The question is at which thickness of a film with (10-10) faces the mean nearest-neighbour distance of AlP (wurtzite) reaches 2.2939 Å, within 0.0020 Å. Calculations with PET-MAD-S 1.6 in UPET 0.3.1 provide the answer. Calculations are available only at 6.7, 10, 13.4 and 16.7 Å, so the search is confined to these settings.

The value obtained at 13.4 Å, the starting point, is 2.3299 Å.

To learn how the value responds, a second run at 10 Å follows the first, too high, result. It gives 2.3167 Å.

A further step in the same direction, to 6.7 Å, yields 2.2928 Å.

This is close enough to the target of 2.2939 Å, and the search ended after three runs.